Finding a target density of states near the Fermi level among crystals of space group P6/mmm

We look for a density of states near the Fermi level of 0.492 states/eV per atom, within 0.004 states/eV per atom, among 9 crystals of space group P6/mmm. Each candidate is calculated separately. The method is r2SCAN+D3(BJ), the program VASP.

Each candidate's mean atomic mass is known in advance. It is listed below.

| candidate | mean atomic mass (u) |
|---|---|
| BaSb2 | 127 |
| InBi2 | 178 |
| Si2Sn | 58 |
| TlBi2 | 207 |
| ZnBi2 | 161 |
| RbAu5 | 178 |
| BaAu5 | 187 |
| BaSi2 | 64 |
| BaAs2 | 96 |

Earlier results hold a useful hint for crystals of space group P6/mmm. Those with a higher mean atomic mass tend to have a lower density of states near the Fermi level. So the mean atomic mass guides the search. We begin with BaAu5 and obtain 0.470 states/eV per atom. This is too low. So we pick a crystal with a lower mean atomic mass: InBi2, with 178 u. It gives 0.490 states/eV per atom. The result is close enough to 0.492 states/eV per atom, and the search stops here.